At which pressure does the lattice parameter a of ZnGa4CdO8 (F-43m) reach 8.4233 Å, within 0.0100 Å? We answer this with PBEsol calculations in VASP 6.6.1. Only 0, 5, 10 and 20 GPa can be chosen as settings for a run.

The starting run at 0 GPa comes out at 8.5032 Å.

At this point the value is too high. Recall that pressure usually shortens the lattice parameters. Following this, we move to 10 GPa, which gives 8.3624 Å.

Drawing a straight line through the last two points, we expect the target at about 5.7 GPa. At 5 GPa, the nearest setting we can use, the result is 8.4287 Å.

This is close enough to 8.4233 Å, so the search is complete after three runs.